At which pressure does the lattice parameter c of ScInN2 (R-3m) come to 15.558 Å, within 0.010 Å? This is answered with SevenNet-l3i5 in SevenNet 0.13.0. Values can be obtained at 0, 2, 4, 6 and 8 GPa, but not in between.

The search starts at 0 GPa. This gives 15.822 Å. So far the value is too high. It is known that pressure usually shortens the lattice parameters. The search therefore moves to 4 GPa, which gives 15.686 Å. By a linear estimate from the last two runs, the target lies at about 7.8 GPa. The next run is at 8 GPa, the closest setting. It gives 15.559 Å. That is within the tolerance, so no further run is needed.